Here we look for a crystal with an ionisation energy of 5.003 eV, within 0.100 eV, among 12 films that contain oxygen. One candidate at a time is calculated with PBE using VASP.

Earlier calculations give the mean nearest-neighbour distance of each candidate, listed in the table below.

| candidate | crystal structure | film | mean nearest-neighbour distance (Å) |
|---|---|---|---|
| CdSnO3(001) | Pnma | 5.6 Å | 2.08 |
| GeO2(0001) | P3_221 | 7.7 Å | 1.77 |
| Ga2O3(100) | C2/m | 6.1 Å | 1.89 |
| Na2PtO2(010) | Immm | 4.6 Å | 2.14 |
| Bi2SO2(101) | I4/mmm | 3.7 Å | 2.28 |
| Si5Se2O8(0001) | – | 9 Å, Se at the surface | 1.69 |
| SrCu2O3(100) | Cmmm | 4.0 Å | 1.96 |
| BaSrZrHfO6(100) | I-4 | 5.9 Å | 2.11 |
| Na2TeO3(100) | Pma2 | 5.3 Å | 2.10 |
| ZrHfO4(100) | I-4m2 | 8.1 Å | 2.00 |
| GeSnO4(010) | P2_12_12 | 7.7 Å | 1.87 |
| ZrSiO4(110) | I4_1/amd | 4.7 Å | 1.74 |

What do earlier results for films that contain oxygen tell us? Mostly, a larger mean nearest-neighbour distance goes together with a lower ionisation energy, and we will let this guide the choice.

To start, we calculate GeSnO4(010) and obtain 7.371 eV. That is too high, so next is a crystal with a larger mean nearest-neighbour distance: BaSrZrHfO6(100), at 2.11 Å. It gives 4.939 eV. That value is close enough to the target of 5.003 eV, and this crystal is the one the search was after. It took two runs.